Tuning the mean nearest-neighbour distance of In2SeS (single layer) by biaxial strain in its plane

At which biaxial strain in its plane does the mean nearest-neighbour distance of In2SeS (single layer) come to 2.5719 Å? The tolerance is 0.0020 Å. Runs are done with PBEsol in VASP. Calculations can be done for -1.5, 0, +1.5 and +3 % and for no other settings.

At 0 %, the first calculation gives 2.5593 Å.

The result is too low. From physics, stretching a crystal usually moves its atoms apart. That points to +3 % as the next setting. +3 % gives 2.5871 Å.

Drawing a straight line through the two latest runs points to about +1.4 %. So the next run is at +1.5 %, which gives 2.5730 Å.

This lies within the tolerance. The search ends.